The search ran over 9 crystals of space group P2_13, looking for a mean nearest-neighbour distance of 2.38 Å within 0.01 Å. Candidates were calculated one after another with PBE in Quantum ESPRESSO. This was the mean atomic mass we already knew for each candidate:

| candidate | mean atomic mass (u) |
|---|---|
| OsSi | 109 |
| MnGe | 64 |
| RuGe | 87 |
| PtSi | 112 |
| CoGe | 66 |
| PdSbTe | 119 |
| AlPt | 111 |
| CrSi | 40 |
| SiO2 | 20 |

Earlier work on crystals of space group P2_13 had shown that a higher mean atomic mass mostly meant a larger mean nearest-neighbour distance, so we chose accordingly.

First up was PdSbTe. Its mean nearest-neighbour distance was 2.74 Å. That was too high, so the next crystal had a lower mean atomic mass. It was RuGe, with 87 u, and it gave 2.47 Å. A straight line through the last two results put the target at a mean atomic mass of about 76 u. Of the crystals left, CoGe came nearest, with 66 u, and it gave 2.38 Å. That matched the target of 2.38 Å, and the search ended after three runs.